# Tuning the volume per atom of NbSeS (P-6m2) by strain along [0001] under uniaxial stress

Using PBE+D3(BJ) in VASP 6.6.1, we search for the strain along [0001] under uniaxial stress that gives NbSeS (P-6m2) a volume per atom of 18.947 Å³, within 0.050 Å³. Calculations were possible only at -3, -1.5, 0, +1.5 and +3 %.

At -3 %, the first calculation gives 18.816 Å³.

The value so far is too low. Since stretching a crystal usually gives it more volume, the next setting should lie on the side that corrects this, so we try -1.5 %, which gives 19.060 Å³. Between the neighbouring settings -3 % and -1.5 %, the result passes from one side of 18.947 Å³ to the other, yet neither value is within the tolerance. We therefore keep -1.5 %, which gives 19.060 Å³. A straight line through the two results suggests that the target would be met at about -2.2 %.